Search for the strain along [0001] under uniaxial stress that brings the band gap of In2S3 (R-3c) to 0.28 eV, within 0.01 eV, using LDA calculations in SIESTA 5.4.2. Geometries: taken from a prior relaxation with HSE06. Possible settings for the runs: -0.75, 0, +0.75 and +1.5 % only.

Starting at 0 % gives 0.26 eV. Too low so far, and one run does not show which way to move. Second run at −0.75 %: 0.28 eV. That meets the target of 0.28 eV within tolerance. No further runs needed.